A search of crystals that contain magnesium for a given minimum direct gap

Which of 11 crystals that contain magnesium has a minimum direct gap of 3.742 eV, within 0.100 eV? The minimum direct gap is calculated with WC in FLEUR, one candidate at a time. All structures come from an earlier relaxation with r2SCAN. Each candidate's mean atomic mass is already available. The table shows it:

```
candidate,structure,mean atomic mass (u)
Mg3ZnO4,P-43m,25.3
MgZrN2,R-3m,35.9
Mg4ZnO5,I4/mmm,24.3
Mg2TeSe,I-42d,63.8
MgZn3O4,Cmmm,35.6
MgO,CsCl type,20.2
MgZn2O3,P6_3mc,33.8
Mg5CdO6,P4/mmm,27.5
BaMgAsF,P4/nmm,63.9
MgZnTe2,R3m,86.2
MgZrN2,P3m1,35.9
```

For crystals that contain magnesium, mean atomic mass and minimum direct gap mostly move in opposite directions in earlier results. A higher mean atomic mass thus points to a smaller minimum direct gap. This rule is limited to crystals that contain magnesium.

1. Mg5CdO6 is calculated first and gives 2.946 eV.
2. The result is below the target, so we pick a crystal with a lower mean atomic mass. This is Mg4ZnO5, with 24.3 u. It yields 3.679 eV.

This is within the tolerance. The search is complete.